# Finding a crystal with the wanted minimum direct gap among crystals of space group Cm

Using PBE in CP2K 2026.2, we go through 10 crystals of space group Cm one by one, looking for a minimum direct gap of 2.514 eV within 0.100 eV. For every candidate, the mean atomic mass is known in advance. Here they are:

```
candidate,mean atomic mass (u)
InBN2,38.41
Y2VAlO7,33.43
Al2WSnO8,40.38
Zn2Cd3Se2S3,72.21
ScGaO3,32.54
ScInN2,46.95
CsLiH4SO5,21.33
MgZnO2,30.42
Y2SiGeO7,35.50
CdSn5O6,66.83
```

Among crystals of space group Cm, a higher mean atomic mass has mostly gone with a smaller minimum direct gap in earlier results. We use that to guide the choice.

1. Our first calculation is for InBN2 and gives 0.829 eV.
2. That is too low, so a crystal with a lower mean atomic mass is next: CsLiH4SO5, whose mean atomic mass is 21.33 u. It gives 4.940 eV.
3. Following a straight line through the two latest results, we aim for a mean atomic mass of about 31.41 u. That points to MgZnO2 (30.42 u), which gives 1.685 eV.

We are closing this search with no hit. Judging by the results so far and the rule we searched by, the mean atomic mass of the wanted crystal should lie between 21.33 u and 30.42 u. None of the untried candidates has a mean atomic mass in that interval. The closest was MgZnO2, with 1.685 eV.